Using SevenNet-0 in SevenNet 0.13.0, I searched for the biaxial strain in the (100) plane that brings the strain normal to the plane of AlCuSe2 (I-42d) to -1.946 %, within 0.300 %. The available settings are -2, -1, +1 and +2 %. No runs are possible between or beyond these values.

At +2 %, the first run gave -2.659 %.
The current value is too low. A crystal that is stretched in a plane usually gets thinner across it, so I chose -1 % as the next setting. It gave 1.302 %.
Drawing a straight line through the last two results, I expected the target near +1.5 %. The closest setting I could use was +1 %, which gave -1.323 %.
No setting met the tolerance. The target of -1.946 % lies between the results for +1 % and +2 %, which are neighbouring settings, but neither result is close enough. The closer of the two is +1 %, at -1.323 %. A straight line between the two results reaches the target at about +1.5 %.